Target: a band gap of 5.0 eV, within 0.3 eV, among 12 crystals of two elements. Each candidate is calculated in turn with HSE03 in VASP. Prior to these calculations, all structures had been relaxed with r2SCAN+D3(BJ).

For guidance, the already known mean atomic mass of every candidate is tabulated below.

```
candidate           mean atomic mass (u)
ZrSe2 (I4_1/amd)                   83.06
TaS2 (R-3m)                        81.69
MgI2 (CdI2 type)                   92.70
MgSe2 (P6_3/mmc)                   60.75
ScCl3 (R-3)                        37.83
CuI (P3m1)                         95.22
AlCl3 (R-3)                        33.33
ZnSe (wurtzite)                    72.18
ZnSe (zinc blende)                 72.18
TiTe2 (CdI2 type)                 101.02
ZnSe (P4/nmm)                      72.18
BeCl2 (Ibam)                       26.64
```

Earlier results for crystals of two elements show that those with a higher mean atomic mass mostly have a smaller band gap. This was used to guide the choice.

The first candidate is MgI2, with a band gap of 4.2 eV. The result is too low, so a crystal with a lower mean atomic mass is taken next: ZrSe2, with 83.06 u. It gives 0.3 eV. Against the rule of thumb, ZrSe2 moved the result away from the target. Clearly the mean atomic mass is not the only factor, and the search goes on. Since the last value falls short of the target, a candidate with a lower mean atomic mass is chosen. ScCl3 (37.83 u) gives 4.9 eV. This crystal matches the target, so the search is stopped. Total: three runs.